**Locating the share of Ta replaced by Nb that yields a desired band gap for Ta2O5 (Cm)**

The aim is a band gap of 2.96 eV (tolerance 0.03 eV) for Ta2O5 (Cm), to be reached by varying the share of Ta replaced by Nb. Calculations use r2SCAN+D3(BJ)-ATM in the unnamed code. The crystal structures were relaxed beforehand with r2SCAN. Runs can be carried out only at 0, 16.7, 50, 83.3 and 100 %, with no intermediate settings.

At 83.3 %, the initial calculation yields 3.09 eV.

This is too high, and one run does not show which direction lowers it. A second run at 50 % gives 3.14 eV.

That step was in the wrong direction. A run on the opposite side, at 100 %, yields 2.98 eV.

No further adjustment is required, as this result meets the tolerance.

The table below summarizes every run in chronological order.

| share replaced (%) | band gap (eV) |
|---|---|
| 83.3 | 3.09 |
| 50 | 3.14 |
| 100 | 2.98 |